### Matching a wanted bulk modulus among crystals of space group P4/mmm that contain ruthenium

To find a bulk modulus of 190.4 GPa, within 3.0 GPa, among 11 crystals of space group P4/mmm that contain ruthenium, we calculate the bulk modulus of single candidates in turn, with PBE in the unnamed plane-wave code. We start from values of mean nearest-neighbour distance that were already calculated for every candidate:

| candidate | mean nearest-neighbour distance (Å) |
|---|---|
| CoRuSi4 | 2.337 |
| Fe2NiRu | 2.508 |
| AlRu2Ge | 2.605 |
| NbRuPb2O6 | 2.148 |
| Al2NiRu | 2.560 |
| Sr2ZrRuO6 | 2.174 |
| K2RuMoO6 | 2.100 |
| TaNbRu2 | 2.725 |
| Al8CoCuRu2 | 2.480 |
| TaAlRu2 | 2.671 |
| Ba2TiRuO6 | 2.165 |

We let earlier results for crystals of space group P4/mmm that contain ruthenium guide the choice. In those, a larger mean nearest-neighbour distance mostly came with a higher bulk modulus.

First we calculate AlRu2Ge and find 212.5 GPa.

This is too high, so we turn to a crystal with a smaller mean nearest-neighbour distance: Al8CoCuRu2, whose mean nearest-neighbour distance is 2.480 Å. It gives 118.3 GPa.

A linear estimate from the last two results points to a mean nearest-neighbour distance of about 2.576 Å. Of those left, Al2NiRu is nearest at 2.560 Å. It gives 177.5 GPa.

With three runs completed, the search has found nothing, and it is worth seeing why it stops. The rule guiding the search, applied to the results so far, calls for a mean nearest-neighbour distance between 2.560 Å and 2.605 Å when aiming at 190.4 GPa. No untried candidate falls between those values. The closest we came was 177.5 GPa, for Al2NiRu.